At what strain along [11-20] under uniaxial stress does the volume per atom of Al2Ga2AsN3 (P3m1) reach 13.67 Å³, within 0.01 Å³? We answer this with PBE calculations in VASP. Calculations can only be run at the following settings: -2, -1, 0, +1 and +2 %.

We started at 0 %, which gives 13.59 Å³. The current value is too low. As stretching a crystal usually gives it more volume, +1 % is the sensible next step, and it gives 13.67 Å³. That is within the tolerance of the target, so the search stops here.